**Reaching a wanted minimum direct gap in InS (single layer) by adjusting the strain along a shortest lattice vector under uniaxial stress**

The question for InS (single layer) is this: at which strain along a shortest lattice vector under uniaxial stress does its minimum direct gap come to 3.040 eV, within 0.020 eV? Calculations with HSE06 in VASP will tell us. The crystal structures used here had been relaxed beforehand with PBEsol. We should keep in mind that runs are possible only at -2.4, -1.2, 0, +1.2 and +2.4 %.

The first run, at 0 %, gives 2.955 eV. The value is below the target, but from one run alone we cannot tell in which direction to go. A second run at +1.2 % gives 2.874 eV. Fitting a straight line to the last two points, we expect the target at about -1.3 %, so the next run is at -1.2 %, the nearest available setting. It yields 3.032 eV. This meets the target of 3.040 eV within the tolerance, which brings the search to an end.